Search among films with (11-20) faces that contain selenium for a target ionisation energy

This section looks for an ionisation energy of 5.96 eV among 10 films with (11-20) faces that contain selenium, with a tolerance of 0.06 eV. Calculations use PBEsol in GPAW and are done one by one. Earlier calculations give the band gap for each candidate. These values are listed below.

\begin{tabular}{lrrr}
\hline
candidate & crystal structure & film & band gap (eV) \\
\hline
GaAuTeSe(11-20) & R3m & 8.6 Å & 0.9 \\
Ge2SnTe2Se(11-20) & P3m1 & 6.3 Å & 0.3 \\
Hg3Te2Se(11-20) & P3m1 & 6.8 Å & 0.7 \\
SnPbSeS(11-20) & P3m1 & 6.2 Å & 0.7 \\
Mg3Se2S(11-20) & P3m1 & 4.1 Å & 2.8 \\
Ca4Sb2Se(11-20) & P-6m2 & 5.0 Å & 0.7 \\
ZnSe(11-20) & wurtzite & 11.9 Å & 1.9 \\
ScTlSe2(11-20) & R-3m & 5.8 Å & 0.5 \\
NaBiSeS(11-20) & R3m & 4.1 Å & 2.1 \\
InAgSe2(11-20) & P3m1 & 8.6 Å & 0.8 \\
\hline
\end{tabular}

In earlier results for films with (11-20) faces that contain selenium, band gap and ionisation energy mostly rise together. We pick candidates with this in mind.

A first calculation on Ca4Sb2Se(11-20) gives 3.13 eV. The result falls short of the target. We move to Mg3Se2S(11-20), with a larger band gap of 2.8 eV, and get 6.13 eV. The result exceeds the target. We move to NaBiSeS(11-20), with a smaller band gap of 2.1 eV, and get 4.85 eV. The search ends without a match. Based on the results so far and the search rule, the wanted crystal should have a band gap between 2.1 eV and 2.8 eV. No untried candidate falls in that range. The closest result was for Mg3Se2S(11-20), at 6.13 eV.